The aim here is to find the strain along [001] under uniaxial stress at which YScAlInN4 (Cm) has a uniaxial stress of −2.784 GPa, within 0.300 GPa. The uniaxial stress was calculated with PBE in VASP. Runs could be performed only at -2.4, -1.2, +1.2 and +2.4 %.

A first run at +1.2 % gives 1.417 GPa.

Our value is too high. We know that more stretching needs more tensile stress, so the next setting to try is −2.4 %, and it yields −2.829 GPa.

This is within the tolerance of the target, and the search ends here.